The task is to pick out, from 9 crystals of three elements, one that has a formation energy of -1.88 eV/atom within 0.06 eV/atom. We calculate the formation energy for a single candidate at a time with MACE-MPA-0, run in MACE. The mean nearest-neighbour distance of each candidate is already known from earlier calculations, and the table below lists it.

| candidate | mean nearest-neighbour distance (Å) |
|---|---|
| LuMgHg2 (Heusler) | 3.0729 |
| HfSn3O8 (P3m1) | 1.9365 |
| Li8S3O (Pm-3m) | 2.2737 |
| MnAg2Sn (Heusler) | 2.8992 |
| Hf2CrN3 (C2/c) | 2.1485 |
| Mg3B2O6 (Pnnm) | 1.5796 |
| Ti2ZnPt (P4mm) | 2.6921 |
| TiNbSi2 (Cmmm) | 2.5792 |
| Zr3HfSe8 (R-3m) | 2.7180 |

We can let earlier results guide the search. Among crystals of three elements, those with a larger mean nearest-neighbour distance have mostly also shown a higher formation energy. For Li8S3O, the first candidate, the result is -1.40 eV/atom. The result is too high. Following our rule, we turn to HfSn3O8, which has a smaller mean nearest-neighbour distance of 1.9365 Å, and obtain -1.91 eV/atom. So this is the crystal we were looking for, with a result close enough to -1.88 eV/atom. The search took two runs.